# La2SO2 (P-3m1): setting the volume per atom by biaxial strain in the (11-20) plane

The question is which biaxial strain in the (11-20) plane brings the volume per atom of La2SO2 (P-3m1) to 19.45 Å³, within 0.04 Å³. Calculations with PBEsol in VASP 6.6.1 answer it. Runs are possible only at -1.2, 0, +1.2 and +2.4 %.

First setting: 0 %. Result: 19.19 Å³. The value so far is too low. It is known that stretching a crystal usually gives it more volume. This points to +2.4 %. The run there gave 19.72 Å³. A straight line through the last two results points to roughly +1.2 %. The next run uses +1.2 %, the nearest setting. It yields 19.45 Å³. This is close enough to 19.45 Å³. The search is complete.